Screening crystals of space group P3m1 for a given Debye temperature

Which of 14 crystals of space group P3m1 has a Debye temperature of 399 K, within 10 K? The Debye temperature is calculated with PET-OMat-S+D3(BJ) in UPET, one candidate at a time. The table lists the volume per atom of every candidate, taken from earlier calculations.

| candidate | volume per atom (Å³) |
|---|---|
| LuY2Ni3Sb3 | 20.25 |
| AlGa2In3As6 | 25.70 |
| Cd2AsI | 33.24 |
| Zn2BeSeS2 | 18.62 |
| Al2AsP | 21.46 |
| GaInSb2 | 31.96 |
| Ga2AsP | 21.54 |
| Al2GaSbP2 | 22.90 |
| GaInAs2 | 25.78 |
| Zn3HgS4 | 20.94 |
| In2AsP | 27.04 |
| Zn2BeS3 | 17.59 |
| ZnCd2Te2Se | 30.42 |
| Ga2SbAs | 25.88 |

Previous results on crystals of space group P3m1 indicate that the Debye temperature is mostly lower when the volume per atom is larger. This trend directs the search.

Run 1: Ga2AsP, with a Debye temperature of 359 K. Below target, so the next candidate is Zn2BeSeS2, with a smaller volume per atom of 18.62 Å³. It gives 369 K. Too low. A crystal with a smaller volume per atom is chosen, Zn2BeS3 (17.59 Å³), and gives 413 K. Total: three runs. Expected volume per atom of the wanted crystal, from the data and the guiding rule: 17.59 Å³ to 18.62 Å³. No untried candidate lies within these bounds, so the search closes here. The closest result was that of Zn2BeS3, with 413 K.